Our goal is to find, among 12 films that contain cobalt, a crystal with a density of states near the Fermi level of 0.905 states/eV per atom, to within 0.010 states/eV per atom. The density of states near the Fermi level is calculated with PBE in GPAW, one candidate at a time. Earlier calculations give us the mean nearest-neighbour distance of every candidate, as listed here:

```
candidate      crystal structure                     film  mean nearest-neighbour distance (Å)
FeCo(100)                   C2/m                    8.5 Å                               2.3992
FeCoB2(010)                 Amm2                    7.2 Å                               1.9388
CoNi(111)                      –   8 Å, Ni at the surface                               2.4686
Fe5Co2(001)                    –  10 Å, Co at the surface                               2.4187
CoGe2(10-10)           CdI2 type                   10.5 Å                               2.3485
VCoSi(100)                  Pnma                   11.9 Å                               2.3376
Ga3Co(100)              P4_2/mnm                    6.3 Å                               2.3963
CoSi2(11-20)           CdI2 type                    7.0 Å                               2.2694
CoCuAs4(110)                 P-1                   11.6 Å                               2.3660
CoSbS(100)                Pmn2_1                    9.1 Å                               2.2681
CoMoSi(110)         half-Heusler                    5.9 Å                               2.3317
CoPtSiGe(100)               P2_1                    4.8 Å                               2.3852
```

For films that contain cobalt, earlier results suggest that a larger mean nearest-neighbour distance mostly goes with a higher density of states near the Fermi level. That tells us which candidate to try. Our first choice is Fe5Co2(001), and we get 1.005 states/eV per atom. Too high. CoCuAs4(110), whose mean nearest-neighbour distance is 2.3660 Å, is smaller in mean nearest-neighbour distance and gives 0.532 states/eV per atom. A straight line through the last two results puts the target at a mean nearest-neighbour distance of about 2.4076 Å. Of the crystals left, FeCo(100) comes closest with 2.3992 Å, and it gives 0.901 states/eV per atom. That matches the target of 0.905 states/eV per atom, and we can stop after three runs.